Setting the formation energy of CdSeO3 (Pnma) by means of the share of Cd replaced by Zn

I searched for the share of Cd replaced by Zn at which the calculated formation energy of CdSeO3 (Pnma) equals -1.027 eV/atom within 0.003 eV/atom. All runs used PBEsol in GPAW 26.7.0. I could run the calculations only at the following settings: 0, 25, 50, 75 and 100 %.

At 75 %, the first calculation yielded -1.065 eV/atom. The value was too low. Since one run alone does not indicate the direction, a second run followed at 25 %, giving -1.036 eV/atom.

A straight line through the last two runs reaches the target at about 9 %. The nearest available setting is 0 %, and it gave -1.025 eV/atom. This is within the tolerance, so the search ended there after three runs.